**Selection by ionisation energy within films with (100) faces**

Which of 11 films with (100) faces has an ionisation energy of 4.86 eV, to within 0.08 eV? To answer this, candidates are calculated one after another with PBE, using GPAW.

Earlier calculations provide the band gap for every candidate, as set out in the following table.

```
candidate      crystal structure             film  band gap (eV)
Ga2InAs3(100)              I-4m2            6.2 Å           0.33
TiSiO4(100)               Pmn2_1            5.7 Å           2.89
InAuAsCl(100)             Pmn2_1            8.1 Å           0.61
HfTiO4(100)                 Pmma            5.9 Å           2.31
TiSnO4(100)                I-4m2            5.8 Å           2.16
Si2Sn(100)                 I-4m2  8.3 Å, H-capped           0.82
ZnAs(100)                   Pbca            8.6 Å           0.79
BaClF(100)                P4/nmm            6.6 Å           4.70
MgGeN2(100)               Pna2_1            8.3 Å           1.27
ZnCd2Se3(100)              I-4m2            8.5 Å           1.41
YSc5N6(100)                 C2/m            9.7 Å           0.44
```

Among films with (100) faces, earlier results indicate that a larger band gap mostly goes with a higher ionisation energy. The selection of candidates is guided accordingly.

The first candidate is InAuAsCl(100), whose ionisation energy comes out as 5.52 eV. The result lies above the target. Accordingly, Ga2InAs3(100) was selected, whose band gap of 0.33 eV is smaller. Its calculation yielded 4.90 eV. The result matches the target of 4.86 eV, so this is the crystal that was looked for.